## Finding the biaxial strain in the (10-10) plane that gives GaN (wurtzite) a target density

This search aims to find the biaxial strain in the (10-10) plane at which GaN (wurtzite) attains a density of 5.875 g/cm³, to within 0.010 g/cm³, using PBE0 calculations in the unnamed code. Because the runs could be performed only at 0, +1, +2 and +3 %, the search for the wanted value is restricted to these settings.

Starting at +2 %, the calculation returns 5.953 g/cm³. The value so far was too high. Because stretching a crystal usually lowers its density, the next run used +3 %, which gave 5.871 g/cm³. This lies within the tolerance, so the search ends here.